Which of the crystals that contain aluminium has the wanted mean nearest-neighbour distance

The question was which of 9 crystals that contain aluminium had a mean nearest-neighbour distance of 2.694 Å, within 0.030 Å. We calculated the mean nearest-neighbour distance one candidate at a time, with PBE in SIESTA. For each candidate, the mean atomic mass was known in advance. The table gives it.

| candidate | mean atomic mass (u) |
|---|---|
| AlGa3SbP3 (R3m) | 56.4 |
| SrAlSi (P-6m2) | 47.6 |
| ScZn2Al3O8 (R-3m) | 27.5 |
| GaAlN2 (Cm) | 31.2 |
| Al8Co2NiPt (P422) | 49.0 |
| Al2Cu5Ag (R-3m) | 59.9 |
| Na8Al3InPb4 (P-6m2) | 75.5 |
| Al2AsP (P-4m2) | 40.0 |
| YAl3N4 (Pm-3m) | 28.2 |

The choice followed earlier results for crystals that contain aluminium. In these, the mean nearest-neighbour distance was mostly larger where the mean atomic mass was higher.

Al8Co2NiPt was calculated first. The mean nearest-neighbour distance was 2.471 Å. The value fell short, so we moved to a higher mean atomic mass. Al2Cu5Ag, at 59.9 u, gave 2.513 Å. The result was below the target. We chose Na8Al3InPb4, whose mean atomic mass was higher at 75.5 u. It gave 3.173 Å. The search ended without a match. The results so far and the search rule put the wanted mean atomic mass between 59.9 u and 75.5 u. No untried candidate lay in that range. The closest result was that of Al2Cu5Ag, at 2.513 Å.